We have 12 films that contain carbon and want one whose minimum direct gap is 5.18 eV, give or take 0.10 eV. We calculate the minimum direct gap for one candidate after another with PBE in VASP. Earlier calculations already give the mean nearest-neighbour distance of each candidate, so we list them here.

```
candidate         crystal structure                    film  mean nearest-neighbour distance (Å)
SnCO4(100)                      I-4                   7.3 Å                                1.502
KCaCO3F(11-20)                P-6m2                   7.7 Å                                1.788
HfTiSi2C4(11-20)               P3m1                   8.1 Å                                1.907
BaCO3(11-20)                    R3m                   8.1 Å                                1.587
Si5SnC6(10-10)                 P31m                   9.5 Å                                1.860
In2TeC(11-20)                   R3m                   8.0 Å                                2.352
Li2CO3(001)                    C2/c                  11.5 Å                                1.497
Si2CN4(100)                    Aea2                   8.3 Å                                1.482
PbCO3(001)                     Pnma                  17.1 Å                                1.553
Cs2PtC2(11-20)                P-3m1                   5.8 Å                                2.159
Si2TeC2O7(010)                    –  8 Å, Te at the surface                                1.490
Al2Ga2C3(11-20)                R-3m                   5.0 Å                                1.963
```

Earlier results for films that contain carbon show that those with a larger mean nearest-neighbour distance mostly have a smaller minimum direct gap. We use that to pick which candidate to try.

First up is KCaCO3F(11-20). It comes out at 3.79 eV. That lands too low. We choose Li2CO3(001), which has a smaller mean nearest-neighbour distance of 1.497 Å, and get 5.14 eV. This crystal fits 5.18 eV, and the search ends here after two runs.